Which strain along [001] under uniaxial stress brings the density of TaNb4N5 (Cm) to 9.54 g/cm³? We accept anything within 0.01 g/cm³. To find out, we run PET-MAD-S 1.6 in UPET. Nothing between the listed points is computed. The available settings are -3, -2, -1 and 0 %.

We start at 0 %. The result is 9.48 g/cm³. The value came out too low. What we know is that stretching a crystal usually lowers its density. So −2 % is the sensible next step. It gives 9.60 g/cm³. Use the last two points for a linear estimate. That gives about −1.0 %. The available setting nearest to it is −1 %, with 9.54 g/cm³. That is close enough to the target. The search took three runs.